**Selection from films with (110) faces that contain arsenic by ionisation energy**

Among 11 films with (110) faces that contain arsenic, a crystal with an ionisation energy of 4.12 eV within 0.05 eV is sought. The candidates are calculated one after another with PBE in GPAW 26.7.0.

Earlier calculations provide the mean nearest-neighbour distance for each candidate, as summarized below.

```
candidate	crystal structure	film	mean nearest-neighbour distance (Å)
Tl2AsP(110)	–	9 Å, P at the surface	2.66
CdGeAs2(110)	I-42d	4.3 Å	2.45
ZnGeAs2(110)	I-42d	8.1 Å	2.44
GaAs(110)	–	8 Å, As at the surface	2.47
InAs(110)	zinc blende	6.5 Å	2.66
Ge6As2N4O3(110)	–	9 Å, As at the surface	1.89
Cd2As2O7(110)	C2/m	16.7 Å	1.82
Na2LiGaAs2(110)	Cmce	9.2 Å	2.67
BAs(110)	zinc blende	8.5 Å	2.05
Sr3Ca6BiAs2P3(110)	–	9 Å, As at the surface	2.89
AlBAs2(110)	C2/m	3.5 Å	2.02
```

Among films with (110) faces that contain arsenic, a larger mean nearest-neighbour distance has been found in earlier results to go mostly with a lower ionisation energy, and the selection was guided accordingly.

For GaAs(110), the first crystal calculated, the ionisation energy comes out as 4.88 eV. The value is too high, and Tl2AsP(110), having a larger mean nearest-neighbour distance of 2.66 Å, is therefore examined. It gives 4.92 eV. The rule of thumb is not borne out by Tl2AsP(110), whose result lies further from the target. Factors other than the mean nearest-neighbour distance are evidently involved, and further candidates are calculated. To lower the result, a crystal with a larger mean nearest-neighbour distance is selected: Sr3Ca6BiAs2P3(110) (2.89 Å). Its calculation yields 3.41 eV. A straight-line estimate through the latest two results gives a mean nearest-neighbour distance of about 2.78 Å. Of the candidates not yet calculated, Na2LiGaAs2(110) lies nearest, at 2.67 Å, and yields 4.11 eV. The target of 4.12 eV is reached within the tolerance, and the search was completed after four runs with this crystal.